Pressure needed to reach a target lattice parameter a in GeSnTeSe (Pm)

At which pressure does the lattice parameter a of GeSnTeSe (Pm) reach 4.4395 Å, within 0.0050 Å? This is answered here by calculations with LDA in SIESTA. The data set covers the settings 0, 0.5, 1 and 1.5 GPa and no others.

The search starts at 1 GPa, and the value there is 4.4088 Å.

The value so far is too low. Since pressure usually shortens the lattice parameters, the next setting to try is 0.5 GPa, which gives 4.4382 Å.

That result is close enough to the target of 4.4395 Å, and no further runs are needed.